**Matching a net spin moment per atom specification within crystals that contain copper**

Question: which of 8 crystals that contain copper has a net spin moment per atom of 1.3 μB, within 0.1 μB? The net spin moment per atom is calculated for one candidate at a time with TPSS in VASP 6.6.1. Prior to the calculations, each structure was relaxed with PBEsol. From earlier calculations, the density of states near the Fermi level of each candidate is:

<table>
<tr><th>candidate</th><th>DOS within 0.2 eV of the Fermi level (states/eV per atom)</th></tr>
<tr><td>Co5Cu (P2/m)</td><td>0.98</td></tr>
<tr><td>Al4CoCu2Ir (P4mm)</td><td>0.24</td></tr>
<tr><td>MnAl5Co2CuPt (Pm)</td><td>0.45</td></tr>
<tr><td>Fe2CoCu (Cmmm)</td><td>0.74</td></tr>
<tr><td>Fe2Ni2CuPt3 (Pmmm)</td><td>0.80</td></tr>
<tr><td>Mg2Cu3O5 (I-4m2)</td><td>0.69</td></tr>
<tr><td>MgCu3O4 (P4/mmm)</td><td>0.53</td></tr>
<tr><td>VCuTeSe (Pmm2)</td><td>0.30</td></tr>
</table>

For crystals that contain copper, earlier results link a higher density of states near the Fermi level to a larger net spin moment per atom in most cases. The choice of candidates follows that trend.

1. Starting with Fe2Ni2CuPt3 gives a net spin moment per atom of 1.1 μB.
2. Next, Co5Cu, picked for its higher density of states near the Fermi level of 0.98 states/eV per atom because the last value was too low. It returns 1.4 μB.

That matches the target of 1.3 μB, and the search ends after two runs.